A minimum direct gap of 3.35 eV, within 0.10 eV, is the target for a search among 11 crystals of three elements. The calculations use B3LYP in VASP, one candidate after another. Structural relaxation preceded these calculations and used PBEsol. The mean atomic mass of each candidate is already known:

| candidate | mean atomic mass (u) |
|---|---|
| AlGa2N3 (P3m1) | 34.74 |
| ZrSiO4 (Cmmm) | 30.55 |
| LiZnN (half-Heusler) | 28.78 |
| CdSiN2 (P3m1) | 42.13 |
| ZnSnO3 (R3c) | 46.42 |
| In2AsP (R3m) | 83.88 |
| ZrSiC2 (P3m1) | 35.83 |
| Al3InP4 (R3m) | 39.96 |
| AlIn2As3 (P3m1) | 80.23 |
| MgV2O6 (C2/m) | 24.69 |
| AlIn2Sb3 (P3m1) | 103.65 |

The search is guided by a trend seen in earlier results for crystals of three elements: where the mean atomic mass is higher, the minimum direct gap is mostly smaller. For the first candidate, AlGa2N3, the minimum direct gap comes out as 4.11 eV. Too high, so the search moves to a higher mean atomic mass. The choice is ZnSnO3, with 46.42 u, which gives 3.34 eV. The result lies within the tolerance, so this crystal is the one sought. The search took two runs.